One of 10 crystals that contain copper is to be identified whose formation energy comes to -2.16 eV/atom, within 0.05 eV/atom. The candidates are calculated in turn with r2SCAN in VASP.

Values of the mean nearest-neighbour distance are available for every candidate from prior calculations. They are given in the table.

```
candidate              mean nearest-neighbour distance (Å)
ZnCuSe2 (R3m)                                       2.3959
Cu4SiGeS6 (P1)                                      2.2002
Al2CuIr (Cmme)                                      2.5426
InCu (R-3m)                                         2.7670
Al6NiCu2Ru3 (Cmmm)                                  2.5401
NaCu2Br3 (Cmcm)                                     2.6007
ZnCuO2 (I4_1/amd)                                   2.0507
Cu5Sn (R32)                                         2.6058
ZnCu2GeSe2S2 (Pmn2_1)                               2.3021
ZnCuSi2O6 (R3)                                      1.8125
```

The selection relies on a trend found earlier for crystals that contain copper: a larger mean nearest-neighbour distance mostly accompanies a higher formation energy.

The search begins with Cu5Sn. Its formation energy is 0.05 eV/atom.

The value lies above the target. Choosing a smaller mean nearest-neighbour distance, the next candidate is ZnCuSi2O6 at 1.8125 Å, giving -2.17 eV/atom.

Since this crystal matches the target of -2.16 eV/atom, the search concludes with it.